At what strain along [001] under uniaxial stress does Hf2Cu (I4/mmm) reach a mean nearest-neighbour distance of 2.8149 Å, to within 0.0007 Å? Calculations with PET-MAD-S 1.6 in UPET can settle this. The settings available are -1.2, 0, +1.2 and +2.4 %. No other values can be run.

A first calculation at 0 % comes out at 2.8164 Å.

At this point the result is too high. The physics helps here: stretching a crystal usually moves its atoms apart. So -1.2 % is the sensible next step, and it returns 2.8128 Å.

No setting hits the target. The neighbouring settings -1.2 % and 0 % give results on either side of 2.8149 Å, but neither is within the tolerance. The closer one is 0 %, with 2.8164 Å. A straight line between the two results reaches 2.8149 Å at about -0.5 %.